**Finding the biaxial strain in the (10-10) plane at which ZnCO3 (R-3c) reaches a given in-plane stress**

In this exercise we look for the biaxial strain in the (10-10) plane at which ZnCO3 (R-3c) has an in-plane stress of 5.7 GPa, within 0.6 GPa. The calculations are done with PBEsol in VASP. Only the settings -3, -1.5, +1.5 and +3 % are open to calculation, so the search proceeds over this list alone.

Starting at -3 %, we find -7.3 GPa. So far the value is too low. Since more stretching needs more tensile stress, the next setting should lie on the side that corrects this, and we therefore try -1.5 %, which gives -3.5 GPa. A linear estimate from the last two points puts the target at roughly +2.1 %, so the next run is at +1.5 %, the nearest setting we can use. It yields 2.8 GPa. Drawing a straight line through the last two results, we expect the target near +2.9 %. We therefore run at +3 %, the closest setting available, and obtain 5.3 GPa. This falls within the tolerance, and with it the search ends after four runs in all.